## Finding the biaxial strain in the (100) plane at which TaNbN2 (Ama2) reaches a target volume per atom

The aim of this numerical experiment is to find the biaxial strain in the (100) plane at which the volume per atom of TaNbN2 (Ama2) reaches 11.078 Å³, within 0.030 Å³, using PBE calculations in VASP. Runs are available at -1.6, -0.8, 0, +0.8 and +1.6 % and at no other setting.

Starting at 0 %, we obtain 10.939 Å³. As the current result is too low and stretching a crystal usually gives it more volume, the search continues on the side this indicates, with +0.8 %. That run gives 11.084 Å³. The result therefore agrees with the target of 11.078 Å³ within the tolerance, and no further runs are needed.